**Adjusting biaxial strain in the (0001) plane to reach a chosen volume per atom in MgZnO2 (R3m)**

Target: a volume per atom of 12.12 Å³ for MgZnO2 (R3m), within 0.02 Å³. To get there, the biaxial strain in the (0001) plane is changed and each run is calculated in UPET with PET-MAD-S 1.6. We can set up runs at 0, +0.8, +1.6 and +2.4 % and at no other setting.

Starting at +0.8 %, the calculation gives 11.95 Å³.

Stretching a crystal usually gives it more volume. With the value too low, that points to +1.6 % as the next setting. Result: 12.07 Å³.

Moving further in the same direction, to +2.4 %, gives 12.19 Å³.

Between +1.6 % and +2.4 % the result passes 12.12 Å³, yet both miss the tolerance. There is no setting in between. Best available: +1.6 %, giving 12.07 Å³. By a straight line between the two, the target would be reached at roughly +1.93 %.